Using UPET with PET-OMat-S, the bulk modulus is calculated for one of 12 crystals of space group P3m1 after another, until one comes within 6.00 GPa of 208.99 GPa. For each candidate, the mean nearest-neighbour distance is known from earlier calculations:

| candidate | mean nearest-neighbour distance (Å) |
|---|---|
| LiNiSeS | 2.4154 |
| Mg5Zn3SeS7 | 2.4246 |
| NiPdGe | 2.4477 |
| CrRuN2 | 1.8958 |
| MgCd4Hg3Se4S4 | 2.5844 |
| InPdSn | 2.7697 |
| La2MgAu2Sn | 2.9405 |
| Al3CoNiIr | 2.5107 |
| CrWP2 | 2.3797 |
| Si7PbC8 | 1.9081 |
| Zn3BeSeS3 | 2.3085 |
| MnCo8Ni | 2.4592 |

In earlier results for crystals of space group P3m1, the ones with a larger mean nearest-neighbour distance mostly had a lower bulk modulus. This serves as a guide for the search. The first crystal calculated is NiPdGe. Its bulk modulus is 108.33 GPa. The value falls short, so the search turns to Si7PbC8, whose mean nearest-neighbour distance is smaller at 1.9081 Å. Its result is 181.72 GPa. Too low. Moving to a smaller mean nearest-neighbour distance, the next choice is CrRuN2 (1.8958 Å), which yields 208.79 GPa. This is the crystal that was being looked for, so the search ends here.